Calculations with PET-OMat-S in UPET are run on 11 crystals that contain magnesium, one after the other, until one has a maximum zone-centre phonon frequency without LO shift of 273.9 cm⁻¹ within 7.0 cm⁻¹. The following table gives the volume per atom of every candidate. The values come from earlier calculations.

| candidate | volume per atom (Å³) |
|---|---|
| LiMgSb (half-Heusler) | 21.4 |
| MgZnTeSe (Pmm2) | 28.5 |
| Mg4HgTe5 (I-4) | 35.0 |
| MgMn6Ga3As3 (P-6m2) | 14.3 |
| Mg5TeSeS3 (R3m) | 25.9 |
| Y2MgS4 (P-6m2) | 28.3 |
| MgZn3Se4 (Cm) | 24.5 |
| MgNiF4 (Cmmm) | 11.4 |
| MgMnTe2 (R3m) | 33.3 |
| Mg3Pb2SeS4 (Imm2) | 28.5 |
| NaMgGe (P4/nmm) | 24.0 |

Earlier data on crystals that contain magnesium show a trend. A larger volume per atom mostly comes with a lower maximum zone-centre phonon frequency without LO shift.

MgMnTe2 is calculated first. The maximum zone-centre phonon frequency without LO shift is 243.9 cm⁻¹. To bring the value up, a crystal with a smaller volume per atom is chosen. This is MgZnTeSe (28.5 Å³), which gives 271.5 cm⁻¹. This crystal matches the target. No further candidates are needed.